Using Quantum ESPRESSO with PBEsol, candidates from 11 crystals that contain yttrium are calculated one by one until the transverse speed of sound matches 2.485 km/s within 0.080 km/s.

Before starting, look at the mean nearest-neighbour distance of the candidates, which earlier calculations provide:

<table>
<tr><th>candidate</th><th>mean nearest-neighbour distance (Å)</th></tr>
<tr><td>Y3InAg2 (P-3m1)</td><td>3.0751</td></tr>
<tr><td>LaYO3 (P-6m2)</td><td>2.3229</td></tr>
<tr><td>Y2InN3 (Immm)</td><td>2.3839</td></tr>
<tr><td>YGaO3 (R3c)</td><td>2.0021</td></tr>
<tr><td>Y2ScAlN4 (R-3m)</td><td>2.2564</td></tr>
<tr><td>YScSi2O7 (C2)</td><td>1.7286</td></tr>
<tr><td>YGa2N3 (I-4m2)</td><td>2.0223</td></tr>
<tr><td>YIn3 (Cu3Au type)</td><td>3.2275</td></tr>
<tr><td>YScSb2 (P4/mmm)</td><td>2.9859</td></tr>
<tr><td>YAl2InO6 (P-3m1)</td><td>1.9340</td></tr>
<tr><td>YBi (rock salt)</td><td>3.1191</td></tr>
</table>

Among crystals that contain yttrium, earlier results show that a larger mean nearest-neighbour distance mostly goes with a lower transverse speed of sound. We use this to choose the next candidate.

1. As a first candidate, YGaO3 gives 3.365 km/s.
2. The result is too high, so the search moves to a larger mean nearest-neighbour distance. For Y2InN3, with 2.3839 Å, the value is 3.808 km/s.
3. The result for Y2InN3 moved away from the target, against the rule of thumb, so mean nearest-neighbour distance is not all that counts. The search goes on. With the value above the target, Y3InAg2 is chosen for its larger mean nearest-neighbour distance of 3.0751 Å. It yields 1.935 km/s.
4. Drawing a straight line through the last two results gives a mean nearest-neighbour distance of about 2.8721 Å. The closest remaining candidate is YScSb2, at 2.9859 Å, which gives 2.539 km/s.

That is within the tolerance, so this crystal is the answer, found after four runs.